## Finding the right biaxial strain in the (0001) plane for the density of Ti2TaWN4 (P3m1)

The goal is to find the biaxial strain in the (0001) plane at which the density of Ti2TaWN4 (P3m1) comes to 10.4 g/cm³, give or take 0.1 g/cm³. The tool for this is MACE-MPA-0, run in MACE. The calculations could be run only at -3, -1.5, 0, +1.5 and +3 %.

The first run, at +3 %, gives 10.2 g/cm³. A known effect guides the next step: stretching a crystal usually lowers its density. The value so far is too low. So the search moves to +1.5 %. That run gives 10.4 g/cm³. That is within the tolerance, so the search ends here.